Which of 10 crystals of two elements has a product of resistivity and mean free path of 6.1 ×10⁻¹⁶ Ω m², to within 0.2 ×10⁻¹⁶ Ω m²? The product of resistivity and mean free path is calculated for one candidate after another with PBEsol in FLEUR. As input, the calculations used structures previously relaxed with r2SCAN. Each candidate's Fermi velocity, taken from earlier calculations, appears in the following table.

| candidate | structure | mean Fermi velocity (×10⁵ m/s) |
|---|---|---|
| VW | CsCl type | 5.790 |
| AgPd | WC type | 6.555 |
| PtRu | WC type | 3.559 |
| CuAg | WC type | 10.971 |
| PdPt | P4/mmm | 3.252 |
| IrRu | WC type | 5.489 |
| LiPd | CsCl type | 7.317 |
| VRe | CsCl type | 5.269 |
| RhRu | WC type | 4.573 |
| AlPd | CsCl type | 9.740 |

Guiding the choice is a rule from earlier results for crystals of two elements: a higher Fermi velocity mostly comes with a larger product of resistivity and mean free path.

A first calculation on RhRu yields 4.9 ×10⁻¹⁶ Ω m². Since the result is too low, VW is chosen next for its higher Fermi velocity of 5.790 ×10⁵ m/s, and it gives 5.8 ×10⁻¹⁶ Ω m². From the last two results, a straight line points to a Fermi velocity of about 6.196 ×10⁵ m/s. Closest to that is AgPd, with 6.555 ×10⁵ m/s, which gives 9.1 ×10⁻¹⁶ Ω m². Closest so far is VW, at 5.8 ×10⁻¹⁶ Ω m². Based on the results and the search rule, the wanted Fermi velocity lies between 5.790 ×10⁵ m/s and 6.555 ×10⁵ m/s, but none of the candidates still untried falls there. The search is therefore closed without a match.